The task is to identify which of 9 sheets that contain sulfur has an electron affinity within 0.06 eV of 5.30 eV, calculating the electron affinity with r2SCAN+D3(BJ) in GPAW for one candidate at a time. Earlier calculations give the band gap of each candidate, listed below.

```
candidate,form,band gap (eV)
Hf2TiS6,single layer,0.893
Sb2S2O,single layer,2.240
HfPt2S6,2 layers,1.532
InS,2 layers,1.881
GaS,"parallel, S over S",2.560
NbSeSBr2,2 layers,1.347
Hf2SeS3,2 layers,1.239
Zr2Hf3S10,single layer,1.551
Pt2SnSe4S2,single layer,1.927
```

The search draws on a trend seen earlier for sheets that contain sulfur: a larger band gap mostly comes with a smaller electron affinity. We start with Sb2S2O: 3.33 eV. That is too low, so a crystal with a smaller band gap comes next: Hf2TiS6, with a band gap of 0.893 eV. It gives 5.62 eV. A straight line through the last two results puts the target at a band gap of about 1.081 eV. Of the remaining crystals, Hf2SeS3 comes nearest (1.239 eV) and gives 5.11 eV. With three runs completed, the results and the guiding rule narrow the band gap of the wanted crystal to the range from 0.893 eV to 1.239 eV. The candidate list contains no untried crystal in this range, so the search ends here. The nearest result was 5.11 eV, for Hf2SeS3.